The maximum atomic spin moment of Zr2FeBiTe2 (P-4m2) is to be brought to 2.518 μB, with a tolerance of 0.009 μB, by varying the biaxial strain in the (001) plane. All values are obtained from PBEsol calculations in SIESTA. The settings at which a calculation may be performed are restricted to -3, -1.5, 0, +1.5 and +3 %.

A starting value of 2.556 μB is obtained at +1.5 %.
A value above the target is obtained, and a second point is needed to see the trend. At 0 %, the result is 2.517 μB.
The required value, 2.518 μB, is reproduced within the tolerance, and the search is concluded.
From interpolation between the runs, the setting for exactly 2.518 μB is estimated to be about +0.04 %.